Which of 9 crystals that contain zirconium has a Young's modulus of 343 GPa, within 10 GPa? The Young's modulus is calculated for one candidate at a time with PET-MAD-S 1.6 in UPET 0.3.1.

From earlier calculations, the candidates have the following mean nearest-neighbour distances:

```
candidate	mean nearest-neighbour distance (Å)
ZrSnS4 (Imma)	2.5718
Zr4Ge3Sn (P3m1)	2.7018
Zr3HfSi4C8 (Cm)	1.9564
Zr2RuC (P6_3/mmc)	2.4350
ZrO2 (fluorite)	2.2010
MgZr4GeC2 (P-6m2)	2.5021
Zr2Mo2C3N (R-3m)	2.2157
Zr2TiZn (P4/mmm)	2.9291
Zr3HfN4 (C2/m)	2.2695
```

In earlier results on crystals that contain zirconium, the Young's modulus was mostly lower for those with a larger mean nearest-neighbour distance. This trend guides the choice.

The first candidate is Zr3HfN4, with a Young's modulus of 325 GPa. This is too low, so the next candidate has a smaller mean nearest-neighbour distance: Zr2Mo2C3N, at 2.2157 Å. It gives 291 GPa. The rule of thumb fails for Zr2Mo2C3N, whose result is further from the target. Since the mean nearest-neighbour distance does not tell the whole story, the search continues. Since the value falls short of the target, we pick ZrO2, with a smaller mean nearest-neighbour distance of 2.2010 Å. Its result is 337 GPa. That matches the target of 343 GPa, and the search among the crystals stops here.